### Matching a target electronic permittivity within a set of crystals that contain lanthanum

The question is which of 12 crystals that contain lanthanum reaches an electronic permittivity of 6.29 within 0.08. Calculations with PBEsol in VASP address one candidate at a time. Previously calculated band gaps of the candidates are as follows.

| candidate | structure | band gap (eV) |
|---|---|---|
| NaLaZr2O6 | Imm2 | 3.8 |
| La2YCu3O6 | C2/m | 2.5 |
| NaLaTi2O6 | P4/mmm | 1.9 |
| Ba2LaNbO6 | C2/m | 3.1 |
| La2TeO2 | I4/mmm | 2.0 |
| RbLaTiO4 | I4mm | 2.5 |
| La2ScAlO6 | Cm | 3.1 |
| LaScAl2O6 | P-3m1 | 3.5 |
| La2CdSiO6 | R-3 | 3.7 |
| CsLaSe2 | R-3m | 2.0 |
| LaAlO3 | I4/mcm | 3.5 |
| Na3CaLaSe4 | P-43m | 2.5 |

The choice relies on earlier results for crystals that contain lanthanum: where the band gap is larger, the electronic permittivity is mostly lower.

The search begins with LaAlO3, which gives 4.76. The value is too low. La2YCu3O6, with a smaller band gap of 2.5 eV, comes next and gives 4.97. That is too low. Next comes a crystal with a smaller band gap: NaLaTi2O6, at 1.9 eV. It gives 6.32. With a target of 6.29, this crystal meets the criterion, and no further crystals are needed.